Target: a mean nearest-neighbour distance of 1.5917 Å for AlB4As2N3 (Cm), with a tolerance of 0.0004 Å. We vary the pressure and calculate each case with rev-vdW-DF2 in VASP 6.6.1. The available runs are at 0, 1, 2, 3 and 4 GPa only.

The first calculation is at 2 GPa, and it gives 1.5934 Å. So far the result is too high. The physics helps here: pressure usually brings the atoms closer together. Following that, we run 3 GPa and obtain 1.5915 Å. That is inside the tolerance. No further runs are needed. An interpolation between the runs puts the exact target, 1.5917 Å, near 2.89 GPa.